# The lattice parameter a of crystals of space group Im-3 and the search for a set value

Goal: a lattice parameter a of 9.24 Å, within 0.10 Å. Candidates: 13 crystals of space group Im-3. Method: PBE in VASP 6.6.1, one candidate per run. For every candidate, we already know the mean atomic mass:

```
candidate   mean atomic mass (u)
V4Mn3PbO12                 38.39
La12Co6Pb                 117.25
NbAl12                     32.05
Ni4SnBi12                 168.31
WO3                        57.96
Y12Ni6Pb                   85.59
Pr12Ni6Pb                 118.44
NaFe4As12                  67.38
KCo4Sb12                  102.11
CaV4Mn3O12                 30.03
SmFe4P12                   43.85
EuOs4Sb12                 139.65
NdFe4Sb12                 107.57
```

We use a trend from earlier results. In crystals of space group Im-3, the lattice parameter a is mostly larger when the mean atomic mass is higher. The first candidate is CaV4Mn3O12. Its lattice parameter a comes out at 7.43 Å. Since the result is too low, we choose a crystal with a higher mean atomic mass. This is NdFe4Sb12, at 107.57 u. Its result is 9.18 Å. So this is the crystal we were looking for.